**Target mean nearest-neighbour distance of FeTe (NiAs type): scan in biaxial strain in the (11-20) plane**

This section finds the biaxial strain in the (11-20) plane giving FeTe (NiAs type) a mean nearest-neighbour distance of 2.569 Å, within 0.001 Å, using PBEsol calculations in VASP 6.6.1. Calculations are available only at -0.75, 0, +0.75 and +1.5 %.

Starting value: 2.565 Å at 0 %. +1.5 % is chosen next. The value so far is too low, and stretching a crystal usually moves its atoms apart. The run with +1.5 % gives 2.572 Å. From the last two points, a straight line predicts the target at about +0.86 %. Running at +0.75 %, the nearest available value, gives 2.569 Å. The result matches 2.569 Å within the tolerance. The search ends after three runs.

For reference, the complete list of runs follows, ordered by time of execution.

| strain (%) | mean nearest-neighbour distance (Å) |
|---|---|
| 0 | 2.565 |
| 1.5 | 2.572 |
| 0.75 | 2.569 |